From a set of 15 crystals with the Heusler structure, a crystal with a net spin moment per atom of 0.88 μB, within 0.04 μB, is to be found by successive LDA calculations with GPAW. All calculations were carried out on structures previously relaxed with PBEsol. Earlier calculations provide the density of states near the Fermi level of every candidate, and these values are collected below.

\begin{tabular}{lr}
\hline
candidate & DOS within 0.2 eV of the Fermi level (states/eV per atom) \\
\hline
FeOs2Sn & 1.14 \\
MnCo2Pb & 0.37 \\
Ni2MoSn & 1.34 \\
MnAlCo2 & 0.53 \\
CoNi2Rh & 1.83 \\
NiAg2Ru & 0.75 \\
VNi2Sn & 1.12 \\
MnAg2Sn & 0.37 \\
GaFe2Au & 0.98 \\
CoNi2Si & 1.26 \\
VCo2Ge & 1.40 \\
MnNi2Sn & 0.68 \\
MnNi2Si & 0.71 \\
NiPt2Ru & 1.43 \\
GaFe2Co & 1.15 \\
\hline
\end{tabular}

Candidates are selected on the basis that, for crystals with the Heusler structure, earlier results mostly link a higher density of states near the Fermi level with a smaller net spin moment per atom.

1. A value of 0.96 μB is obtained for MnNi2Sn, the first candidate.
2. The result lies above the target, and the next candidate is therefore NiAg2Ru, whose density of states near the Fermi level is higher at 0.75 states/eV per atom. A value of 0.56 μB is obtained.
3. Since this result is too low, a crystal with a lower density of states near the Fermi level is selected next: MnNi2Si, with 0.71 states/eV per atom, which gives 0.88 μB.

The target of 0.88 μB is thus met by this crystal, and no further candidates were examined.